**Looking among crystals that contain zirconium for one with a given formation energy**

To find a crystal among 9 crystals that contain zirconium with a formation energy of -1.24 eV/atom (within 0.05 eV/atom), I calculated candidates one at a time using PET-OMAD-S in UPET 0.3.1.

For each candidate, the volume per atom is available from earlier calculations:

```json
[
  {"candidate": "ZrNb2MoN4 (P-6m2)", "volume per atom (Å³)": 10.6},
  {"candidate": "ZrMoN2 (P3m1)", "volume per atom (Å³)": 10.9},
  {"candidate": "ZrHfN2 (P3m1)", "volume per atom (Å³)": 11.5},
  {"candidate": "ZrHf3Ga2 (Fmm2)", "volume per atom (Å³)": 19.3},
  {"candidate": "Zr5Be (R32)", "volume per atom (Å³)": 20.3},
  {"candidate": "Zr2CN (P4mm)", "volume per atom (Å³)": 12.2},
  {"candidate": "Zr2HfC2N (P3m1)", "volume per atom (Å³)": 12.3},
  {"candidate": "ZrTa3Si4 (Pm)", "volume per atom (Å³)": 15.5},
  {"candidate": "ZrTiW2Si4 (Pmm2)", "volume per atom (Å³)": 15.5}
]
```

Earlier results for crystals that contain zirconium show that those with a larger volume per atom mostly have a higher formation energy, which helps guide the choice.

I began with ZrTiW2Si4 and got a formation energy of -0.33 eV/atom.

Since the result is above the target, I picked ZrNb2MoN4, with a smaller volume per atom of 10.6 Å³, and got -1.23 eV/atom.

It falls within the tolerance, so the crystal has been found.